One candidate at a time, PET-OMat-S+D3(BJ) calculations in UPET are used to find which of 9 crystals of space group R3m reaches an elastic constant C13 of 35.5 GPa, to within 0.8 GPa.

Earlier calculations give the volume per atom of all candidates. They are collected in the following table.

```
candidate  volume per atom (Å³)
GaAlSb2                    29.0
GaAlAs2                    22.9
Al4AsP3                    20.9
GaAlP2                     20.2
AlGa4P5                    20.2
MgCdSe2                    27.3
Al4TeSe2S                  25.0
Si7SnC8                    10.9
MgZn4Se4S                  22.6
```

Previous results show that, for crystals of space group R3m, the volumes per atom and elastic constants C13 mostly move in opposite directions: a larger volume per atom goes with a lower elastic constant C13. The choice was made accordingly.

First run, MgZn4Se4S: elastic constant C13 37.4 GPa. Above target, hence a candidate with a larger volume per atom: Al4TeSe2S (volume per atom 25.0 Å³) gives 8.4 GPa. A straight line through the last two results puts the target at a volume per atom of about 22.8 Å³. Of those left, GaAlAs2 comes nearest (22.9 Å³) and gives 35.2 GPa. With this result the search ends, since this crystal is the one being looked for.